## A target refractive index among crystals of four elements

Our search covers 15 crystals of four elements. The target is a refractive index of 2.627 with a tolerance of 0.040. Each step is one calculation with PBEsol in VASP 6.6.1. Before we begin, it helps to see what is known. Earlier calculations give the following minimum direct gaps for the candidates.

```
candidate	structure	minimum direct gap (eV)
Cs2InAgF6	Fm-3m	1.9
ZrTiSn2O6	Pmm2	1.5
KLaTiO4	P4/nmm	2.5
InPSe2S2	C2	1.9
CsKIBr	P4mm	4.0
Ca2SiGeN4	I-4	3.7
Cd2HgC3N6	C2/m	1.5
Y2CN2O2	P-3m1	3.9
ZrGe2SnO6	R3m	2.6
K3Mo2ClO7	P6_3/mmc	3.3
Ba2SrTeO6	R-3	3.6
LiAlC2O6	R-3	5.3
ZrHfSi2O8	I-4	4.5
Li2CuPS4	I-4	2.1
Rb2TaNbO6	Fm-3m	1.7
```

In earlier results for crystals of four elements, crystals with a larger minimum direct gap mostly show a lower refractive index. The choice of candidate follows this trend.

Our first calculation is for KLaTiO4. The refractive index is 2.134. The result falls short of the target. So we look for a smaller minimum direct gap and take ZrTiSn2O6, with 1.5 eV. Its result is 2.609. This crystal meets the target of 2.627. The search took two runs.